Using EAM in LAMMPS, we calculate the maximum zone-centre phonon frequency without LO shift of 9 crystals of the CsCl type that contain cobalt one after another until one reaches 374 cm⁻¹ within 3 cm⁻¹. Earlier calculations report the volume per atom of all candidates, and the table below summarises these values.

| candidate | volume per atom (Å³) |
|---|---|
| FeCo | 11.4 |
| CoMo | 13.7 |
| CoAg | 14.2 |
| CoPt | 12.4 |
| AlCo | 10.9 |
| TaCo | 14.1 |
| CoW | 13.8 |
| CoCu | 11.7 |
| CoNi | 11.1 |

In earlier results for crystals of the CsCl type that contain cobalt, the maximum zone-centre phonon frequency without LO shift is mostly lower where the volume per atom is larger. This guides which candidate we examine next. The search begins with CoAg, which yields 211 cm⁻¹. To bring the value up, we select AlCo, whose volume per atom of 10.9 Å³ is smaller, and obtain 373 cm⁻¹. The result identifies this crystal as the one sought.